### Finding a crystal with a wanted mean nearest-neighbour distance among crystals that contain carbon

Among 11 crystals that contain carbon, which has a mean nearest-neighbour distance of 1.965 Å? We accept a deviation of 0.010 Å. The mean nearest-neighbour distance comes from MACE-MPA-0 calculations in MACE, one candidate at a time. The mean atomic mass of every candidate is known in advance. It is listed below.

| candidate | mean atomic mass (u) |
|---|---|
| Zr2NbCN2 (Pm) | 52.6 |
| Si4SnC3 (Cm) | 33.4 |
| HfNbAlC (P-6m2) | 77.6 |
| Al5Ga3C2O8 (P1) | 27.6 |
| Si4GeC3 (Amm2) | 27.6 |
| Sc3FeC4 (Immm) | 29.8 |
| Ta2WC3 (Immm) | 97.0 |
| HfTiC (Cmmm) | 79.5 |
| Ti3CN2 (I4/mmm) | 30.6 |
| TaNbC2 (R-3m) | 74.5 |
| TiVSiC (R3m) | 34.7 |

In crystals that contain carbon, a higher mean atomic mass tends to come with a larger mean nearest-neighbour distance. Earlier results show this, and it steers the next pick.

The first candidate is TiVSiC. Its mean nearest-neighbour distance comes out as 2.199 Å.

We need to come down, so we choose Al5Ga3C2O8, whose mean atomic mass is lower, at 27.6 u. This gives 1.830 Å.

A straight line through the last two results puts the target at a mean atomic mass of about 30.2 u. The closest remaining candidate is Sc3FeC4, at 29.8 u. It gives 1.867 Å.

The value is too low. Next comes Si4SnC3, whose mean atomic mass is higher, at 33.4 u. It gives 1.960 Å.

This is the crystal we looked for.